Selection of a candidate from crystals of space group Pm on the basis of band gap

We sought, among 11 crystals of space group Pm, a crystal with a band gap of 1.11 eV, within 0.20 eV. The band gap was calculated for one candidate at a time with HSE06@PBE in GPAW. Structural relaxation had been carried out with PBE before the present calculations. The candidates and their known mean atomic mass are as follows.

```
candidate     mean atomic mass (u)
ZrSi5N8                       24.6
HfSi2Ge2SnN8                  43.6
Al3GaO6                       24.7
GaTlTeS                      108.4
ZrHfGe2O8                     45.2
Ga3AlN4                       36.5
TaSbO5                        54.7
Y2SiGeO7                      35.5
Cs2LiSbI4Br2                 106.2
Cs3KAg2As2                   100.4
Al3BiO6                       38.6
```

The choice of the next candidate draws on earlier results for crystals of space group Pm, in which a higher mean atomic mass was mostly accompanied by a smaller band gap. We began with ZrSi5N8, obtaining a band gap of 4.01 eV. Being above the target, this result points to a higher mean atomic mass. Cs3KAg2As2, with 100.4 u, was therefore calculated next and gives 1.51 eV. The value lies above the target. The next candidate, GaTlTeS, has a higher mean atomic mass of 108.4 u and yields 0.75 eV. A straight line through the last two results puts the target at a mean atomic mass of about 104.6 u. Of the remaining candidates, Cs2LiSbI4Br2 comes closest (106.2 u), and it gives 1.01 eV. The search thus ends with this crystal, whose value agrees with the target of 1.11 eV within the tolerance.